The thickness of a hydrogen-capped film with (110) faces at which the minimum direct gap of SiGe (zinc blende) attains 1.758 eV, to within 0.030 eV, is to be determined. For this purpose, calculations are carried out with r2SCAN using GPAW. The settings open to calculation are restricted to 5.9, 7.9, 9.8 and 11.8 Å.

At 7.9 Å, the first run yields 1.479 eV. The result lies below the target, and one run does not indicate the direction of change. A second run is therefore made at 11.8 Å, giving 1.214 eV. The change was in the wrong sense, and the setting is therefore moved to the other side, to 5.9 Å, where 1.778 eV is obtained. This value lies within the tolerance of the target, so the search is concluded after three runs.